Goal: a density of 4.153 g/cm³, within 0.200 g/cm³, among 10 crystals of space group P1. Candidates are run singly with PBE in VASP.

The candidates, with their known mean atomic mass:

```
candidate     mean atomic mass (u)
Nb8As7P                      81.17
Si6GeSn                      44.98
ZrSi2SnO8                    32.84
Hf2NbWO8                     63.48
Si3GeN4O2                    24.49
TaVTeSe7                     91.23
Hf2TiGeO8                    50.46
HfSnTeSe2S                  102.47
Ga4Ag4TeSeS6                 69.33
TaNb2VO10                    41.26
```

Earlier results for crystals of space group P1 mostly pair a higher mean atomic mass with a higher density. The next candidate is chosen on that basis.

1. The search starts with Si6GeSn: density is 3.321 g/cm³.
2. The result is below target. Next is Hf2NbWO8, with a higher mean atomic mass of 63.48 u, giving 9.377 g/cm³.
3. A straight-line estimate gives a mean atomic mass of about 47.52 u. Of the remaining candidates, Hf2TiGeO8 at 50.46 u is nearest. Result: 7.699 g/cm³.

The search rule, applied to the data collected, narrows the required mean atomic mass to between 44.98 u and 50.46 u. None of the candidates still untested lies inside these limits. Si6GeSn came closest, with 3.321 g/cm³. The search is therefore stopped without a crystal that meets the target of 4.153 g/cm³.